Searching crystals of space group Cmmm for a target maximum zone-centre phonon frequency without LO shift

We look for a crystal with a maximum zone-centre phonon frequency without LO shift of 278.9 cm⁻¹, allowing 20.0 cm⁻¹, among 9 crystals of space group Cmmm. One candidate at a time is calculated with PBE in VASP.

For each candidate, the mean nearest-neighbour distance is already known from previous calculations:

| candidate | mean nearest-neighbour distance (Å) |
|---|---|
| In3Ni2Au | 2.695 |
| HfPbO4 | 2.113 |
| TiMo | 2.674 |
| Ba2Cl2O | 2.880 |
| TaInO4 | 2.023 |
| Sc2InBN4 | 2.041 |
| TiCO4 | 1.742 |
| ScSbO4 | 2.020 |
| SnTeO4 | 2.121 |

To choose among the candidates, we use what earlier results for crystals of space group Cmmm show: a larger mean nearest-neighbour distance mostly comes with a lower maximum zone-centre phonon frequency without LO shift.

The first candidate is HfPbO4, with a maximum zone-centre phonon frequency without LO shift of 679.9 cm⁻¹. Because this is too high, we try In3Ni2Au, which has a larger mean nearest-neighbour distance (2.695 Å), and obtain 211.1 cm⁻¹. A linear estimate through the last two results gives a mean nearest-neighbour distance of about 2.611 Å. Next is TiMo, with 2.674 Å, the closest among the remaining candidates. The result is 229.3 cm⁻¹. Because this is too low, we try SnTeO4, which has a smaller mean nearest-neighbour distance (2.121 Å), and obtain 628.9 cm⁻¹. After four runs, the search ends without a match. The results so far and the rule that guided the search place the wanted crystal at a mean nearest-neighbour distance between 2.121 Å and 2.674 Å, yet none of the untried candidates falls in that range. The closest result was that of TiMo, at 229.3 cm⁻¹.